The target is a c-axis lattice thermal conductivity at 300 K of 3.84 W/(m K) for LaSF (P4/nmm), with a tolerance of 0.09 W/(m K). The biaxial strain in the (001) plane is varied, and each setting is calculated with PBEsol in VASP. Only the values -1.5, 0, +1.5 and +3 % can be sampled in the calculations.

The first run, at 0 %, gives 4.52 W/(m K). This is too high. One run does not show which way to go, so a second run is made at +3 %. It gives 3.30 W/(m K). From a straight line through the last two points, the target lies at about +1.7 %. The run at +1.5 % gives 3.89 W/(m K). This meets the target of 3.84 W/(m K) within the tolerance. The search ends.